Finding the pressure that gives SiS2 (P2_1/c) a set lattice parameter a

We want to find the pressure at which the lattice parameter a of SiS2 (P2_1/c) reaches 5.7671 Å, within 0.0300 Å. We answer this with calculations using HSE06+D3 in VASP. Only the following settings are possible for the runs: 0, 2, 4 and 8 GPa.

The first run is at 4 GPa. It gives 5.9076 Å. The result was too high, so the setting had to change. From physics, pressure usually shortens the lattice parameters. This points to 8 GPa, which gave 5.7581 Å. This is within the tolerance of the target, so the search ends.